Volume per atom of Al2AsP (P-4m2) as a function of biaxial strain in the (001) plane

Target: a volume per atom of 21.994 Å³ for Al2AsP (P-4m2), to within 0.040 Å³. Variable: biaxial strain in the (001) plane. Calculations: PBEsol, GPAW 26.7.0. Calculations are available only at 0, +1.5, +3 and +4.5 %.

An initial calculation at 0 % gives 21.703 Å³.

The result is too low. The next setting, +1.5 %, was taken on the side indicated by the fact that stretching a crystal usually gives it more volume. It gave 22.008 Å³. This is within the tolerance of the target, and the search ends.